Screening of crystals of space group R-3m for a specified mean nearest-neighbour distance

To determine which of 15 crystals of space group R-3m has a mean nearest-neighbour distance of 2.80 Å (tolerance 0.05 Å), successive LDA calculations were performed in SIESTA, one candidate at a time. The following table gives the known mean atomic mass of each candidate.

| candidate | mean atomic mass (u) |
|---|---|
| ZrHfO4 | 56 |
| V3Bi2 | 114 |
| BaTl2O2 | 116 |
| SnPbSe2 | 121 |
| Zr2SN | 57 |
| TlBiTe2 | 167 |
| Sn2TeSe | 111 |
| Ge5Se3S2 | 66 |
| Mg2GaNi3 | 49 |
| CdCN2 | 38 |
| PbBi2Te4 | 162 |
| Mo2SiC | 58 |
| LiIn3O2 | 64 |
| TaTe2 | 145 |
| NiAuS2 | 80 |

In previous work on crystals of space group R-3m, crystals with a higher mean atomic mass were found for the most part to have a larger mean nearest-neighbour distance. This observation informed the order in which candidates were examined.

The search started with ZrHfO4, yielding 2.16 Å.

With the result below the target, the search moved to BaTl2O2, whose mean atomic mass is higher at 116 u, and obtained 2.60 Å.

Joining the last two results by a straight line gives a mean atomic mass of approximately 143 u for the target. The candidate nearest to this, TaTe2 (145 u), returned 2.77 Å.

As the value lies within the tolerance, this is the crystal sought, found after three runs.